Calculations with WC in GPAW 26.7.0 are used to establish the strain along [0001] under uniaxial stress that gives In2S3 (R-3c) a band gap of 0.399 eV, to within 0.004 eV. Structural relaxation was carried out in advance with HSE06. Only the settings -0.75, 0, +0.75 and +1.5 % can be used for runs.

The initial run is carried out at +0.75 % and gives 0.347 eV. As the result is too low and a single run does not indicate the direction, a second calculation is performed at -0.75 %, yielding 0.398 eV. With this result inside the tolerance, the search is complete after two runs.